At which pressure does the lattice parameter c of NiPtSiGe (Pm) reach 5.816 Å, within 0.004 Å? We answer this with LDA calculations in VASP 6.6.1. We can only run the calculations at 0, 2.5, 5 and 7.5 GPa.

First run: 0 GPa, giving 5.846 Å. The value so far is too high. Since pressure usually shortens the lattice parameters, the next setting is 2.5 GPa. It gives 5.817 Å. That is close enough to 5.816 Å. The search stops after two runs.